This brief records a search for the thickness of a film with (100) faces that brings the mean nearest-neighbour distance of GaB2N3 (Imm2) to 1.558 Å, to within 0.002 Å, using PBEsol as implemented in VASP. Calculations are available only at the following settings: 4.1, 5.4, 6.8 and 8.2 Å.

A first calculation is made at 8.2 Å, with the result 1.585 Å. An extreme setting was used for the first run, and the resulting value exceeded the target. The remaining settings all lie on one side of it. Of these, 5.4 Å came next and gave 1.558 Å. The value is sufficiently close to the target of 1.558 Å, and the search is complete after two runs.